**Ni4B3 (Pnma): finding the pressure for a given lattice parameter b**

Target: a lattice parameter b of 2.9578 Å for Ni4B3 (Pnma), within 0.0010 Å. Variable: pressure. Method: PET-OMAD-S in UPET. The set of possible settings is fixed. It consists of 0, 3, 6 and 9 GPa.

Start at 0 GPa. Result: 2.9869 Å. Because pressure usually shortens the lattice parameters and the current value is too high, the next setting to try is 6 GPa. This yields 2.9675 Å. From the last two runs, a straight line puts the target at about 9.0 GPa. At 9 GPa the value is 2.9583 Å. The result is close enough to the target 2.9578 Å. No further run is needed.